At which strain along [100] under uniaxial stress does Ta2WMoS8 (Pmm2) have a volume per atom of 18.166 Å³, within 0.010 Å³? To find out, we run PBE+D3(BJ) calculations in VASP at several settings. Calculations are available only at 0, +0.8, +1.6 and +2.4 %, so the answer has to be chosen from among these settings.

The first run, at 0 %, gives 18.074 Å³. We know that stretching a crystal usually gives it more volume. With the value so far too low, this tells us to continue with +1.6 %, and that run yields 18.264 Å³. On a straight line through the last two points, the target lies at about +0.77 %. The closest setting we can use is +0.8 %, and there the result is 18.170 Å³. This meets the target of 18.166 Å³ within the tolerance, which ends the search.